Using PBEsol in GPAW 26.7.0, the effective electron mass is calculated for candidates from a set of 11 crystals of three elements, one after another, until one reaches 0.370 mₑ within 0.060 mₑ. From earlier calculations, the minimum direct gap is known for every candidate. The values are shown below.

| candidate | structure | minimum direct gap (eV) |
|---|---|---|
| CdZnS2 | Pm | 1.2 |
| SnC2O6 | C2 | 3.3 |
| Zr3HfO8 | Cm | 4.7 |
| BaPbS2 | R-3m | 1.7 |
| KCuTe | P4/nmm | 0.7 |
| Zr3HfS8 | C2/c | 0.8 |
| B2TeS2 | I4_1md | 1.7 |
| Cs2SnBr6 | Fm-3m | 1.3 |
| Zn2SeS | P-4m2 | 1.6 |
| TiZnCl6 | R-3 | 2.0 |
| Li3PS4 | I-42m | 2.8 |

Earlier results for crystals of three elements show that those with a larger minimum direct gap mostly have a larger effective electron mass. This guides the choice of candidates.

1. The first candidate is B2TeS2, whose effective electron mass comes out as 0.891 mₑ.
2. This is too high, so the next candidate should have a smaller minimum direct gap: Zr3HfS8, with 0.8 eV. It gives 0.714 mₑ.
3. Since the result is above the target, a crystal with a smaller minimum direct gap is chosen next. This is KCuTe, whose minimum direct gap is 0.7 eV, and its result is 0.317 mₑ.

This is close enough to the target of 0.370 mₑ, and the search among the crystals ends here.